A longitudinal speed of sound of 4.677 km/s, within 0.100 km/s, is sought among 11 crystals of space group Pmm2, calculating the candidates one by one with PET-MAD-S 1.6 in UPET 0.3.1. Earlier calculations give the volume per atom of each candidate, as listed in the table below.

| candidate | volume per atom (Å³) |
|---|---|
| TiWC2 | 10.537 |
| TiTaCu6 | 12.825 |
| Nb3Al2W3 | 16.294 |
| Al2GaInSb2As2 | 27.285 |
| InBAsP | 18.920 |
| HfTi2VN4 | 9.784 |
| AlGa3SbAs3 | 24.244 |
| Zn4TeSe3 | 24.102 |
| CdGeCS | 17.907 |
| YScIn2N4 | 12.758 |
| Ga4SbAsP2 | 22.854 |

Among crystals of space group Pmm2, a larger volume per atom has mostly come with a lower longitudinal speed of sound in earlier results, which guides the selection.

For HfTi2VN4, the first candidate, the longitudinal speed of sound comes out as 7.915 km/s. Since the result lies above the target, the next candidate should have a larger volume per atom. The choice is Al2GaInSb2As2 (27.285 Å³), giving 4.441 km/s. A linear estimate from the last two results places the target near a volume per atom of 26.096 Å³. The closest remaining candidate is AlGa3SbAs3 (24.244 Å³), which gives 4.738 km/s. This is the crystal in question, and no further candidates need be examined.